The density of CoNi3 (I4/mmm) is to be brought to 9.261 g/cm³, within 0.004 g/cm³, by choice of the strain along [001] under uniaxial stress. Runs at several settings are calculated with PBEsol in GPAW. Only the settings 0, +1, +2 and +3 % can be used for the runs.

The search is started at 0 %, where 9.350 g/cm³ results.

It is known that stretching a crystal usually lowers its density. With the current value too high, the search was therefore moved to +2 %, which gave 9.292 g/cm³.

The last two runs are joined by a straight line, which meets the target at about +3.1 %. The nearest setting, +3 %, gives 9.260 g/cm³.

This result is accepted, as it falls within the tolerance of the target. The search required three runs.

The table below lists every run described above, in the order in which it was performed.

| strain (%) | density (g/cm³) |
|---|---|
| 0 | 9.350 |
| 2 | 9.292 |
| 3 | 9.260 |